The task is to find the strain along [010] under uniaxial stress at which WMoSi3Ge (Amm2) has a volume per atom of 13.84 Å³. A deviation of 0.01 Å³ is allowed. Each run is a calculation with PBE, done in the unnamed plane-wave code. Only the following settings can be computed: -2.25, -1.5, -0.75 and 0 %.

First, a run at 0 %. This gives 14.06 Å³. The value so far is too high. We know that stretching a crystal usually gives it more volume. So the next setting is −0.75 %, on the side this points to. It gives 13.98 Å³. The last two runs define a straight line. On it, the target lies at roughly −2.06 %. The closest setting we can use is −2.25 %, which gives 13.84 Å³. This is within the tolerance, so the search ends.